# Choice of biaxial strain in the (110) plane for a target volume per atom in LaNiBN (P4/nmm)

I ask at which biaxial strain in the (110) plane the volume per atom of LaNiBN (P4/nmm) reaches 12.833 Å³, within 0.030 Å³, and answer it with PBEsol calculations in the unnamed plane-wave code. Calculations can be done at 0, +0.8, +1.6 and +2.4 % and at no other settings.

A first calculation at 0 % yields 12.643 Å³. I next try +0.8 %, because the current value is too low and stretching a crystal usually gives it more volume. The run gives 12.770 Å³. That moved toward the target without reaching it. I continue in the same direction to +2.4 % and get 13.048 Å³. The results at +0.8 % and +2.4 % fall on either side of the target. A run at +1.6 %, in between, gives 12.906 Å³. Since the settings +0.8 % and +1.6 % are adjacent and bracket 12.833 Å³ without either coming within the tolerance, no setting satisfies the target. I take +0.8 %, with 12.770 Å³, as the closest result. Linear interpolation between the two suggests about +1.17 %.